Density of Ga6PN5 (Cm) as a function of biaxial strain in the (001) plane

Goal: find the biaxial strain in the (001) plane at which Ga6PN5 (Cm) has a density of 5.287 g/cm³, within 0.010 g/cm³. We use PBE calculations in VASP 6.6.1. Values are available at 0, +1, +2 and +3 %. Other settings have no entries.

At 0 %, the first run gives 5.491 g/cm³. Because stretching a crystal usually lowers its density, a value that is too high calls for a move to +2 %. The run with +2 % gives 5.353 g/cm³. The last two runs give a linear estimate of about +3.0 %. The next run is at +3 %, the nearest available setting. It gives 5.287 g/cm³. That is within the tolerance. In total the search took three runs.